This section records a search among 11 crystals of space group R3m that contain oxygen for one with a band gap of 5.15 eV, within 0.20 eV. Each candidate was calculated in turn with HSE06@PBE in GPAW. The structures used here were relaxed beforehand with rev-vdW-DF2. The table below gives the known mean atomic mass of every candidate.

| candidate | mean atomic mass (u) |
|---|---|
| Bi2TeO2 | 115.5 |
| As2TeO2 | 61.9 |
| LiPO3 | 17.2 |
| Bi2SeO2 | 105.8 |
| Sb2TeO2 | 80.6 |
| AgPO3 | 37.4 |
| WO2 | 71.9 |
| InPO3 | 38.8 |
| AlGaO3 | 28.9 |
| Bi2SO2 | 96.4 |
| NaPO3 | 20.4 |

For crystals of space group R3m that contain oxygen, earlier results indicate that a higher mean atomic mass mostly goes with a smaller value of band gap, and I chose the candidates with this in mind. I started with Bi2TeO2, which gives 0.59 eV. That is too low, so I turned next to a crystal with a lower mean atomic mass: LiPO3, whose mean atomic mass is 17.2 u. It gives 5.06 eV. I stopped at LiPO3, which gives 5.06 eV and so meets the target.